Aim of this experiment: find the pressure that brings the density of LaLuO3 (P3m1) to 8.437 g/cm³ (tolerance 0.050 g/cm³). Method: PBE, as implemented in VASP. In this protocol, the allowed settings are fixed to 0, 4, 8 and 16 GPa. Intermediate settings cannot be run.

Run 1 is made at 0 GPa. Result: 8.168 g/cm³. Known from physics: pressure raises the density. With the current value too low, the search moves to 4 GPa and obtains 8.431 g/cm³. This lies within the tolerance around the target of 8.437 g/cm³, so the search ends after two runs.